I looked for the biaxial strain in the (001) plane at which the maximum atomic orbital moment of AmO2 (fluorite) hits 1.624 μB (tolerance 0.004 μB), using PBEsol+SOC in VASP 6.6.1. The structures were relaxed with PBEsol beforehand. Runs are only available at 0, +0.75, +1.5 and +2.25 %.

The first run, at 0 %, gives 1.617 μB.

+0.75 % comes next, because the first run sat at the limit of the settings and fell short, leaving only one side. It gives 1.635 μB.

There is no setting that hits 1.624 μB. It falls between the results of the adjacent settings 0 % and +0.75 %, both outside the tolerance. Closest: 0 %, with 1.617 μB. By linear interpolation the target corresponds to about +0.29 %.